The question for this entry: at which volume per atom does the pressure of ZrB (rock salt) reach −7 GPa, within 1 GPa? We answer it with PBE+D4 calculations in VASP 6.6.1. The setup allows runs at 14.227, 14.524, 14.82 and 15.117 Å³ and at nothing in between.

The first run, at 14.524 Å³, gives −1 GPa. Our last value was too high, and since a smaller volume means a higher pressure, we know where to look next. The run at 15.117 Å³ gives −7 GPa. That is close enough to −7 GPa to count, so the search ends after two runs.